**Searching crystals that contain lithium for a given band gap**

Task: among 12 crystals that contain lithium, find one with a band gap of 6.0 eV, within 0.2 eV. The band gap is calculated one candidate at a time with LAK in VASP. Geometries were taken from LDA relaxations done before these calculations.

Known in advance, the mean atomic mass of each candidate is listed below:

| candidate | mean atomic mass (u) |
|---|---|
| LiZnP (half-Heusler) | 34.4 |
| Li2Zn2AsP (P-4m2) | 41.8 |
| LiPd7 (Fm-3m) | 94.0 |
| Li3Sb (P6_3/mmc) | 35.6 |
| Li4Si3GeO10 (P1) | 19.1 |
| LiLaBi2O7 (I-4m2) | 61.4 |
| LiLaNb2O7 (I-4m2) | 40.3 |
| LiPt7 (Fm-3m) | 171.6 |
| LiAg7 (Fm-3m) | 95.3 |
| Li7TaO6 (R3) | 23.3 |
| Li4Zn4AsP3 (P-43m) | 38.1 |
| Li2Si2O5 (Ccc2) | 16.7 |

Among crystals that contain lithium, those with a higher mean atomic mass mostly have a smaller band gap, according to earlier results. The choice follows that.

Li4Si3GeO10 comes first, with a band gap of 5.4 eV.

The last result is below the target, so the search moves to a lower mean atomic mass. Li2Si2O5, with 16.7 u, gives 5.9 eV.

With this result, the crystal sought is identified.